Here the goal is a bulk modulus of 86.89 GPa, to within 7.00 GPa, among 11 crystals of four elements. I did the calculations one by one with PET-OMat-S in UPET. For each candidate, the volume per atom is known from earlier calculations and is shown below.

```
candidate           volume per atom (Å³)
LaMgAlAu (F-43m)                    23.1
Ba2TiSnO6 (Fm-3m)                   13.9
ScRuBi2O6 (R3)                      13.4
AlFe6BiN2 (Fm-3m)                   11.8
AlGa2AuP4 (Pm)                      21.1
Al2GaBN4 (I-42m)                     9.6
ScAlBr2Cl4 (P-1)                    25.1
ZrSi5Ge4C2 (Cm)                     18.6
TaAg3Te2S2 (Cmm2)                   30.9
LiMgCo12P8 (P-6m2)                  11.3
NiPdPtSi (Pmc2_1)                   14.0
```

Earlier results for crystals of four elements suggest that the bulk modulus is mostly lower when the volume per atom is larger. That guided my choice.

First I calculated TaAg3Te2S2 and got 21.01 GPa.

To bring the value up, LaMgAlAu is chosen for its smaller volume per atom (23.1 Å³). Result: 60.49 GPa.

The straight line through the last two points hits the target around a volume per atom of 17.9 Å³. ZrSi5Ge4C2 is closest among the rest, with 18.6 Å³, and gives 87.74 GPa.

That matches 86.89 GPa, so this is the crystal I was after, found in three runs.